Here the task is to pick, out of 12 crystals of the Cu3Au type, one whose volume per atom is 14.68 Å³, within 0.60 Å³. Each candidate is run separately with PBE+D4 in VASP. Already known for every crystal is the mean atomic mass, given in the table below.

| candidate | mean atomic mass (u) |
|---|---|
| ScRu3 | 87.0 |
| ScGa3 | 63.5 |
| Tl3Cu | 169.2 |
| GdIn3 | 125.4 |
| AlNi3 | 50.8 |
| AlC3 | 15.8 |
| Ca3Lu | 73.8 |
| W3Bi | 190.1 |
| ScAl3 | 31.5 |
| FeNi3 | 58.0 |
| TiPt3 | 158.3 |
| Ni3Si | 51.0 |

Earlier results for crystals of the Cu3Au type show that those with a higher mean atomic mass mostly have a larger volume per atom, which helps guide the choice.

1. First up is W3Bi, which gives 17.64 Å³.
2. Since the result is above the target, I picked Tl3Cu, with a lower mean atomic mass of 169.2 u, and got 24.64 Å³.
3. Against expectation, Tl3Cu lands further from the target, which shows that mean atomic mass isn't the only factor. With the last result too high, ScRu3 follows (mean atomic mass 87.0 u, which is lower), and it gives 14.82 Å³.

This crystal matches 14.68 Å³ within tolerance, which ends the search.